The objective is a density of 4.518 g/cm³ for Al3InN4 (Cm), to within 0.007 g/cm³, by adjusting the strain along [010] under uniaxial stress. Each run is a PET-MAD-S 1.6 calculation in UPET. Calculations are available only at the following settings: -3, -1.5, 0, +1.5 and +3 %.

A first calculation at +1.5 % yields 4.465 g/cm³. With the result too low, the next setting is chosen on the side indicated by physics: stretching a crystal usually lowers its density. The run at 0 % returns 4.498 g/cm³. Drawing a straight line through the two most recent results gives an estimate of about -0.9 %. At -1.5 %, the nearest setting available, the value is 4.532 g/cm³. The neighbouring settings -1.5 % and 0 % give results on either side of 4.518 g/cm³, and both miss the tolerance. The best available setting is therefore -1.5 %, with 4.532 g/cm³. On a straight line between the two results, the target corresponds to about -0.9 %.